Target: static permittivity of La2O3 (P-3m1) equal to 25.94, within 0.09. The strain along [11-20] under uniaxial stress needed is found from PBEsol calculations in the unnamed code. Only the settings -3, -1.5, 0, +1.5 and +3 % are available for calculation.

The first run is made at -1.5 %. Result: 26.25.

Above target. To learn the direction, 0 % is tried next: 26.59.

The linear estimate is about -2.9 %. Nearest setting: -3 %. Result: 25.96.

This falls within the tolerance, so no further settings were tried.